# Target density of states near the Fermi level for Hf2Ge (I4/mcm), varying the thickness of a film with (101) faces

For Hf2Ge (I4/mcm), the thickness of a film with (101) faces is varied until the density of states near the Fermi level is 0.94 states/eV per atom within 0.02 states/eV per atom. Each run is a PBEsol calculation in Quantum ESPRESSO. Possible settings: 4.1, 6.1, 8.2 and 10.2 Å only.

Run one is at 8.2 Å and gives 0.72 states/eV per atom. The value is below the target. A single run says nothing about direction, so 6.1 Å is tried as well and gives 0.95 states/eV per atom. Close enough to 0.94 states/eV per atom, and the search stops here.